## Search over share of S replaced by Se for a chosen volume per atom of ZrS2 (P2_1/c)

This search looks for the share of S replaced by Se at which the volume per atom of ZrS2 (P2_1/c) hits 23.185 Å³ to within 0.100 Å³, using r2SCAN+D3(BJ) as implemented in the unnamed plane-wave code. Only 0, 37.5, 62.5, 75 and 100 % are available as settings for a run.

Our first setting is 37.5 %. It gives 21.443 Å³. Below target. To learn which way the value moves, we run at 75 % as well and obtain 22.244 Å³. Since the last step fell short, the next setting is 100 %, beyond it. It yields 23.226 Å³. That is within the tolerance, so the search ends here. By interpolation between the runs, 23.185 Å³ exactly corresponds to about 99.0 %.